Value of pressure giving a required density of states near the Fermi level for CsSb2Se6 (Fd-3m)

At which pressure does the density of states near the Fermi level of CsSb2Se6 (Fd-3m) reach 0.497 states/eV per atom, within 0.004 states/eV per atom? Calculations with LDA in CP2K 2026.2 answer this. Geometries come from a prior relaxation with PBE. No settings other than 0, 1.5, 3 and 4.5 GPa are available for runs.

The first run, at 0 GPa, gives 0.566 states/eV per atom. The result of the first run, made at an end of the range, is too high. Only settings on one side are left, and 3 GPa comes next, giving 0.498 states/eV per atom. That is close enough to the target, so the search stops here.